Which of 11 crystals of three elements has a minimum direct gap of 3.37 eV, within 0.10 eV? This was determined by calculating the minimum direct gap of one candidate at a time in VASP with revTPSS. Structural relaxation was done separately with PBEsol, and the relaxed structures were used as input. The known values of mean atomic mass for all candidates are given in the following table.

```
candidate  structure  mean atomic mass (u)
TiWO5         Pmc2_1                 44.53
SiAs2O7       P6_3/m                 28.99
AlGa3O6           Cm                 33.21
CaCrO4      I4_1/amd                 26.01
Si2GeO6         C222                 24.98
Si2GeN4       P2_1/m                 26.40
Si3SnO8           C2                 27.58
AlIn3Sb4        Pmm2                107.31
Cd2PI           P3m1                 95.67
CdHgS2           R3m                 94.28
AlIn3O6           Cm                 46.74
```

Since earlier results for crystals of three elements show that a smaller minimum direct gap is mostly found together with a higher mean atomic mass, the candidates were chosen accordingly.

The first candidate is Si2GeO6, for which a minimum direct gap of 4.96 eV is obtained. As the result is above the target, AlIn3O6 was chosen next for its higher mean atomic mass (46.74 u). This gives 1.80 eV. A straight line through the last two results puts the target at a mean atomic mass of about 35.93 u. Of the remaining candidates, AlGa3O6 comes nearest (33.21 u), and it gives 2.93 eV. Taking the last two results as a straight line, the target corresponds to a mean atomic mass of roughly 27.94 u. Si3SnO8 (27.58 u) is the nearest remaining candidate, and 3.80 eV is obtained for it. The linear estimate based on the last two points gives a mean atomic mass of about 30.36 u. Among the candidates not yet calculated, SiAs2O7 is closest at 28.99 u. It gives 3.40 eV. This crystal meets the tolerance and is the one that was looked for.